Which pressure brings Al2PN (P3m1) to the wanted lattice parameter c

You wanted to know at which pressure Al2PN (P3m1) has a lattice parameter c of 11.1750 Å, to within 0.0200 Å. I ran PBE in Quantum ESPRESSO at several settings to find out. Keep in mind that the calculations can only be done at 0, 5, 10, 15 and 20 GPa.

Starting at 5 GPa, the calculation gave 11.3760 Å. With the current value too high, and given that pressure usually shortens the lattice parameters, the sensible next step was 10 GPa. It produced 11.2731 Å.

Drawing a straight line through the last two results puts the target near 14.8 GPa, so I went to the closest setting, 15 GPa, and got 11.1847 Å. That was close enough, so the search ended after three runs.